Among 15 crystals of space group Pm that contain silicon, one with a maximum atomic spin moment of 0.450 μB is sought. The tolerance is 0.030 μB. Candidates are calculated one after another with PBE in VASP.

The table shows the density of states near the Fermi level for each candidate. These values were obtained in earlier calculations.

| candidate | DOS within 0.2 eV of the Fermi level (states/eV per atom) |
|---|---|
| VCoPt2Si4 | 0.555 |
| V2NiPt3Si2 | 0.778 |
| HfV2WSi4 | 0.722 |
| Co2Ni2PtSi3 | 0.681 |
| CoRu3Si4 | 0.622 |
| CoRuSiGe | 0.583 |
| Hf3MoSi4 | 0.490 |
| CoPd5SiGe2 | 0.529 |
| NiPt2RuSi4 | 0.347 |
| Co3IrSi4 | 0.408 |
| CoPtRu2Si4 | 0.359 |
| CoNi2RuSi4 | 0.396 |
| Hf2Ti2VSi3 | 0.679 |
| Co2Pd4SiGe2 | 0.578 |
| HfV3Si3Ge | 0.848 |

The choice of candidates is guided by earlier results. For crystals of space group Pm that contain silicon, those with a higher density of states near the Fermi level mostly have a larger maximum atomic spin moment.

1. NiPt2RuSi4 is calculated first. It gives 0.229 μB.
2. The result is too low. So the search turns to a higher density of states near the Fermi level. The choice is Hf3MoSi4, at 0.490 states/eV per atom. Its result is 0.435 μB.

The tolerance is met. The search ends after two runs.